In this exercise, the band gap of 11 crystals that contain phosphorus is calculated one candidate at a time, using optB88-vdW in VASP, until one comes within 0.05 eV of 0.25 eV. The crystal structures had been relaxed with r2SCAN before these calculations were carried out. We already know the mean atomic mass of all the candidates. The values are listed below.

```
candidate          mean atomic mass (u)
In2PN (Cm)                           69
K4Ag2AsP (C2/m)                      60
CuAu2PS4 (I-4)                       77
In5As3P2 (R3m)                       86
Zn2Sn2SbP3 (C2)                      73
ZnGeP2 (I-42d)                       50
In5AsP3N (R3m)                       76
Zn3P2 (Pn-3m)                        52
Al2In2AsP3 (R3m)                     56
TaNb3As2P2 (Pmm2)                    84
Ag6AsPS6 (R3)                        68
```

Among crystals that contain phosphorus, a higher mean atomic mass has mostly gone with a smaller band gap in earlier results. This helps us decide which candidate to try.

We start with TaNb3As2P2. Its band gap is calculated to be 0.00 eV. Since the value is too low, we try CuAu2PS4, whose mean atomic mass is lower at 77 u. The result is 0.23 eV. That matches the target of 0.25 eV within the tolerance, and the search is complete after two runs.